The target is a volume per atom of 23.2 Å³ for YAs (rock salt), with a tolerance of 0.1 Å³, and the setting to be varied is the share of As replaced by P. The calculations are done with PBEsol in VASP. Only the settings 0, 33.3, 66.7 and 100 % are available for the runs.

The search begins at 0 %, where the result is 23.8 Å³. With the first run at an extreme setting and its value too high, all remaining choices lay on one side. Of these, 66.7 % was taken next. Its result was 22.6 Å³. A straight line through the last two results reaches the target at about 33 %. The nearest available setting is 33.3 %, which gives 23.2 Å³. This is within the tolerance, and the search ends here after three runs.